### Number of layers needed for a given band gap in PbO (P4/nmm)

We search for the number of layers that brings the band gap of PbO (P4/nmm) to 1.90 eV. The tolerance is 0.05 eV. All runs use rVV10 in VASP 6.6.1. The runs are limited to 1, 2, 3 and 4 layers.

A run at 4 layers comes first. It gives 1.42 eV. The first run at an extreme setting gave a value that was too low. This leaves settings on one side only. We therefore try 3 layers. The result is 1.56 eV.

The direction was right, the step too short. So we continue to 2 layers. The result is 1.90 eV. The tolerance is met, so the search ends. It took three runs in total.

The table gives each run in the sequence in which it was done.

| layers | band gap (eV) |
|---|---|
| 4 | 1.42 |
| 3 | 1.56 |
| 2 | 1.90 |